This search concerns WMoSe2S2 (single layer): which biaxial strain in its plane brings its minimum direct gap to 1.335 eV, within 0.010 eV? Each run is a calculation with LDA in PySCF. Structural relaxation had been carried out earlier with PBE, not with the method of these calculations. The available settings are limited to 0, +0.75, +1.5 and +2.25 %, and no runs can be made at other values.

The initial run at +0.75 % gives a value of 1.422 eV.
The result exceeds the target. To find which way to go, a further run is made at 0 %, which gives 1.471 eV.
By a linear estimate from the last two runs, the target lies near +2.08 %. The closest available setting, +2.25 %, gives 1.307 eV.
Since the results at +0.75 % and +2.25 % bracket the target, +1.5 % is taken next. The result is 1.366 eV.
No setting meets the tolerance. The target of 1.335 eV lies between the results for +1.5 % and +2.25 %, which are neighbouring settings, but neither result is close enough. The closer of the two is +2.25 %, with 1.307 eV. A straight line between the two results reaches the target at about +1.89 %.